## A screen of crystals that contain zinc for a chosen transverse speed of sound

The goal is a transverse speed of sound of 2.5 km/s, within 0.1 km/s, among 11 crystals that contain zinc. Each candidate is calculated in turn, using PBEsol in VASP 6.6.1. The table below lists the volume per atom for each candidate, as known from earlier calculations.

```
candidate           volume per atom (Å³)
MgZn2Te3 (I-4m2)                   29.70
Mg2ZnHgTe3S (Pmm2)                 29.31
ZnCuO2 (P4/mmm)                     9.44
ZrZn2Al (P4/mmm)                   16.22
ZnPt6Sn (Fm-3m)                    15.32
Mg5Zn2O7 (R-3m)                     9.45
Zn3CdS4 (P3m1)                     20.55
NbZn3 (Cu3Au type)                 14.58
CaZn2O3 (I-4m2)                    13.40
Mg3Zn3Te2Se4 (Cm)                  26.21
Zn2Cd2Te3Se (C2)                   29.37
```

Earlier results for crystals that contain zinc show that those with a larger volume per atom mostly have a lower transverse speed of sound. This guides the choice of candidates. A first run on Mg2ZnHgTe3S yields 1.7 km/s. With the result too low, we turn to Zn3CdS4, which has a smaller volume per atom (20.55 Å³). Result: 2.5 km/s. This crystal is the one sought, so the search ends after two runs.